Using GFN1-xTB in tblite, we calculate the in-plane Young's modulus of 12 single layers one after the other until one reaches 51 N/m within 4 N/m.

The following table gives, for every candidate, the mean nearest-neighbour distance known from earlier calculations.

| candidate | mean nearest-neighbour distance (Å) |
|---|---|
| Si3GeC4 | 1.84 |
| B3PN2 | 1.54 |
| Ge | 2.35 |
| GaN | 1.92 |
| MoSeS | 2.50 |
| ZrW2MoSe8 | 2.56 |
| ZrSe2 | 2.67 |
| B3P2N | 1.60 |
| WMoSe4 | 2.53 |
| MoSe2 | 2.57 |
| Mo3Se5S | 2.53 |
| Mo2SeS3 | 2.47 |

The choice of the next candidate follows a trend seen in earlier results for single layers: a larger mean nearest-neighbour distance mostly comes with a lower in-plane Young's modulus. The first candidate is GaN, and its in-plane Young's modulus comes out as 60 N/m. Since the result exceeds the target, the next candidate has a larger mean nearest-neighbour distance. We take Ge (2.35 Å) and find 49 N/m. The crystal therefore satisfies the condition, and the search stops here.